The volume per atom of ZnS (zinc blende) depends on the strain along [001] under uniaxial stress. We look for the strain along [001] under uniaxial stress that gives 19.69 Å³, within 0.01 Å³. For this we run Stillinger-Weber calculations in LAMMPS 22 Jul 2025. Only a fixed set of settings is available. These are -3, -1.5, 0, +1.5 and +3 %.

We start at +3 %. The result is 19.92 Å³. So far the result is too high. Since stretching a crystal usually gives it more volume, we move to +1.5 %. The result is 19.82 Å³. A linear estimate from the last two runs points to about -0.4 %. We take the nearest setting, 0 %. The result is 19.75 Å³. Draw a straight line through the last two results. It meets the target near -1.3 %. The closest setting we can use is -1.5 %, which gives 19.69 Å³. The value lies within the tolerance. We stop after four runs.